At which strain along [001] under uniaxial stress does the mean nearest-neighbour distance of NbReB (Fmmm) reach 2.3899 Å, within 0.0005 Å? We answer this with PBE calculations in VASP. For this question, the workflow performs runs at -1.5, 0, +1.5 and +3 % and at no intermediate setting.

A first run at -1.5 % returns 2.3861 Å. The value so far is too low. Since stretching a crystal usually moves its atoms apart, the search moves to +1.5 %, which gives 2.3914 Å. The last two runs, joined by a straight line, point to roughly +0.7 %. At 0 %, the nearest available setting, the result is 2.3887 Å. The target of 2.3899 Å lies between the results for 0 % and +1.5 %, which are neighbouring settings, but neither result falls within the tolerance. The closest is 0 %, with 2.3887 Å. A straight line between the two results reaches the target at about +0.7 %.